Finding the biaxial strain in its plane that gives WS2 (single layer) a chosen maximum zone-centre phonon frequency without LO shift

Using CP2K with PBE, we search for the biaxial strain in its plane at which WS2 (single layer) reaches a maximum zone-centre phonon frequency without LO shift of 438.23 cm⁻¹, within 1.00 cm⁻¹. Calculations are available only at the following settings: -1.5, 0, +1.5 and +3 %.

A first run at 0 % yields 430.74 cm⁻¹. Too low, then. One result alone does not show the direction, so the next run is at +3 %. The result is 413.57 cm⁻¹. Taking the last two runs and joining them with a straight line, we expect the target at roughly -1.3 %. The closest available setting, -1.5 %, gives 438.26 cm⁻¹. This is within the tolerance of the target, so the search ends here.